Here is how I searched 13 crystals that contain zirconium for a mean nearest-neighbour distance of 3.1457 Å, to within 0.0400 Å. Each candidate was calculated separately with SCAN in VASP 6.6.1. These are the candidates, each with its known mean atomic mass:

| candidate | structure | mean atomic mass (u) |
|---|---|---|
| ZrHg3 | Cu3Au type | 173.25 |
| ZrO2 | fluorite | 41.07 |
| ZrTaVSi6 | P2 | 54.63 |
| ZrWSi | P3m1 | 101.05 |
| CaZr2PbO6 | P4/mmm | 52.57 |
| Zr2W3N5 | P-6m2 | 80.40 |
| ZrTaSi2 | R-3m | 82.09 |
| ZrPd | CsCl type | 98.82 |
| Ba2ZrNbO6 | Fm-3m | 55.48 |
| ZrTaSi | P4/nmm | 100.09 |
| ZrPb3 | I4/mmm | 178.21 |
| ZrPd3 | Cu3Au type | 102.62 |
| Zr2HfWSi4 | Pm | 82.14 |

Earlier results for crystals that contain zirconium show that those with a higher mean atomic mass mostly have a larger mean nearest-neighbour distance, so I used that to guide my choice.

1. First up was Ba2ZrNbO6, at 2.2353 Å.
2. That was too low. I tried ZrHg3 next, with a mean atomic mass of 173.25 u, which is higher, and found 3.1005 Å.
3. Too low. Next I took ZrPb3, whose mean atomic mass is higher (178.21 u), and got 3.1459 Å.

So this is the crystal I was looking for, and I stopped after three runs.